The transverse strain of ZrCu (CsCl type) as a function of strain along [110] under uniaxial stress

To pin down the strain along [110] under uniaxial stress at which ZrCu (CsCl type) had a transverse strain of 0.6 %, within 0.1 %, a series of PBE runs was made in CP2K. Only a fixed set of settings was available for the simulations: -1.6, -0.8, +0.8 and +1.6 %.

A first calculation at +1.6 % yielded -0.6 %. The value so far was too low. Since a crystal that is stretched in one direction usually shrinks across it, the next run used -0.8 %, which gave 0.3 %. Fitting a straight line to the last two runs gave an estimate of about -1.60 %. The closest available setting was -1.6 %, and it yielded 0.6 %. The search stopped at -1.6 %, where the value of 0.6 % met the target. It had taken three runs.